## Looking through crystals that contain tantalum for a target density

We look for a crystal among 16 crystals that contain tantalum whose density is 9.500 g/cm³, within 0.200 g/cm³. The density is calculated with r2SCAN, using GPAW, for one candidate after the other.

The table below lists the mean atomic mass of each candidate, which is already known.

```
candidate,structure,mean atomic mass (u)
TiTaNb2C4,P2/m,57.83
ZrTaNb2N4,P3m1,64.25
TiTa5Ru6,P2/m,129.92
TaAg,P4/nmm,144.41
Ta8C5,R-3m,115.97
TiTaSi4,F222,56.86
TaAs,I4_1md,127.94
Ta2CuO6,Cmmm,57.94
TaMo,CsCl type,138.45
HfTa2Ge6,C222,108.46
TaNb5,F-43m,107.58
TaNbP2,Pc,83.95
HfTa2SiC4,P3m1,77.06
TaNbC2,P4/mmm,74.47
TaRuC2,P-6,76.51
TaSiC,P3_212,73.68
```

The choice of candidate is guided by earlier results for crystals that contain tantalum, in which a higher mean atomic mass mostly came with a higher density.

The first candidate is TiTaSi4, with a density of 6.620 g/cm³.

Too low. The next choice is TaNbP2, with a higher mean atomic mass of 83.95 u, and it yields 8.781 g/cm³.

Since the result is below the target, we look for a higher mean atomic mass. TaNb5, at 107.58 u, gives 9.597 g/cm³.

Since this is close enough to 9.500 g/cm³, we have found the crystal and stop here after three runs.